I want to find which of the 11 crystals of two elements reaches a minimum direct gap of 1.80 eV, within 0.20 eV. To answer this I calculate one candidate at a time with PBEsol+D3 in SIESTA. The crystal structures were relaxed beforehand with PBEsol. I start from the mean atomic mass, which is available for all candidates:

| candidate | structure | mean atomic mass (u) |
|---|---|---|
| Si3As4 | P31c | 54.85 |
| Si3N4 | P31c | 20.04 |
| SiO2 | P3_221 | 20.03 |
| GeO2 | P6_222 | 34.88 |
| SiO2 | Ima2 | 20.03 |
| LiC | Immm | 9.48 |
| Ge3N4 | Fd-3m | 39.13 |
| SiC | zinc blende | 20.05 |
| AgP2 | P2_1/c | 56.61 |
| SnO2 | P6_222 | 50.24 |
| Al2O3 | R-3c | 20.39 |

Earlier results for crystals of two elements show that those with a higher mean atomic mass mostly have a smaller minimum direct gap. This relation guides the choice among the candidates.

I began with Al2O3. Its minimum direct gap comes out as 6.01 eV. The value lies above the target, which points to a higher mean atomic mass. The next candidate is SnO2, with 50.24 u, and it yields 1.89 eV. That matches the target of 1.80 eV, and the search ends after two runs.